The volume per atom of Ti3Ir2W3 (Pmm2) as a function of biaxial strain in the (001) plane

To pin down the biaxial strain in the (001) plane at which Ti3Ir2W3 (Pmm2) had a volume per atom of 14.990 Å³, within 0.040 Å³, a series of MACE-MPA-0 runs was made in MACE 0.3.16. Only a fixed set of settings was available for the simulations: -2.4, -1.2, 0, +1.2 and +2.4 %.

A first calculation at 0 % yielded 15.351 Å³. The value so far was too high. Since stretching a crystal usually gives it more volume, the next run used -1.2 %, which gave 15.164 Å³.

A linear estimate from the last two runs put the target near -2.3 %, so the run was made at -2.4 %, the closest setting available. It gave 14.980 Å³. That was close enough to 14.990 Å³, and the search ended after three runs.